Finding the biaxial strain in the (001) plane that gives ZrSiS (P4/nmm) a chosen in-plane stress

The biaxial strain in the (001) plane is varied until the in-plane stress of ZrSiS (P4/nmm) comes to -3.5 GPa, within 0.6 GPa. The runs use PBE in VASP 6.6.1. A run can be set up at -2.4, -1.2, +1.2 and +2.4 %, but not at any other setting.

The first setting is -2.4 %, and it gives -6.7 GPa. So far the result is too low. It is known that more stretching needs more tensile stress. This points to +1.2 % as the next setting, which gives 3.2 GPa. A linear estimate from the last two runs points to about -1.2 %. The closest setting on offer is -1.2 %. It gives -3.5 GPa. That meets the target within the tolerance, so the search finishes with three runs.